The target is a c-axis lattice thermal conductivity at 300 K of 4.95 W/(m K) ± 0.05 W/(m K) for CaZn2P2 (P-3m1). The required strain along [0001] under uniaxial stress is found from PET-OMat-S runs in UPET 0.3.1. The accessible settings are restricted to -3, -2, -1 and 0 %.

A first calculation at −3 % yields 5.11 W/(m K).
The opening run at an extreme setting came out too high, which leaves settings on one side only. At −1 %, the value is 4.52 W/(m K).
A straight line through the last two runs reaches the target at about −2.5 %. The nearest available setting, −2 %, gives 4.92 W/(m K).
After three runs, the result at −2 %, 4.92 W/(m K), matches the target.